Using the unnamed code with PBEsol, candidates from 12 crystals that contain yttrium are calculated one by one until the mean nearest-neighbour distance matches 2.6975 Å within 0.0200 Å. Below, the known mean atomic mass of each candidate is listed:

```
candidate          mean atomic mass (u)
Y2Sc2InN5 (C2/m)                  45.26
Y3InO6 (R3)                       47.75
Y2AlGaN4 (R3m)                    41.32
Y3Pt4 (R-3)                      149.58
YAl3In2N6 (P3m1)                  40.29
YInPt2Bi (P4/nmm)                160.57
YSc2InN4 (P2/m)                   43.71
Y2ScGaN4 (R3m)                    43.56
Y2ZnNiO6 (R-3)                    39.79
Ba2YTaO6 (C2/m)                   64.05
Y3Sc2InP6 (P3m1)                  54.77
Y4S3O3 (Pnc2)                     49.98
```

Earlier results for crystals that contain yttrium show that those with a higher mean atomic mass mostly have a larger mean nearest-neighbour distance, and this guides the choice. The search begins with Y2ScGaN4, whose mean nearest-neighbour distance is 2.2854 Å. Since the result is too low, we pick a crystal with a higher mean atomic mass, namely Y3Pt4 (149.58 u), and get 2.8235 Å. The result is too high, so the search moves to a lower mean atomic mass. For Y3Sc2InP6, with 54.77 u, the value is 2.7091 Å. That is within the tolerance, so this crystal is the answer, found after three runs.